The in-plane stress of Sr2TiNbO6 (P4/mmm) as we varied the biaxial strain in the (001) plane

What we set out to find was the biaxial strain in the (001) plane that brought the in-plane stress of Sr2TiNbO6 (P4/mmm) to -6.1 GPa within 1.0 GPa, using MACE-MPA-0 calculations in MACE 0.3.16. Only the settings -3, -1.5, +1.5 and +3 % are admissible for the calculations.

The first run, at -3 %, gave -12.8 GPa.

At this point the value was too low. We knew that more stretching needs more tensile stress, so we moved to -1.5 %, which gave -5.8 GPa.

This was close enough to -6.1 GPa, so no further runs were needed.

By interpolation between the runs, the setting for exactly -6.1 GPa was about -1.56 %.